# Which pressure brings the lattice parameter a of WMo (R-3m) to a set value?

At which pressure does the lattice parameter a of WMo (R-3m) reach 2.956 Å, within 0.002 Å? You answer this with PBEsol calculations in Quantum ESPRESSO. For this task, you pick your runs from 0, 3, 6 and 12 GPa and from nothing else.

The search begins at 0 GPa, which gives 2.969 Å. The current value is too high. From physics we know that pressure usually shortens the lattice parameters, so 3 GPa is the sensible next choice. It yields 2.957 Å. This lies within the tolerance, so the search stops.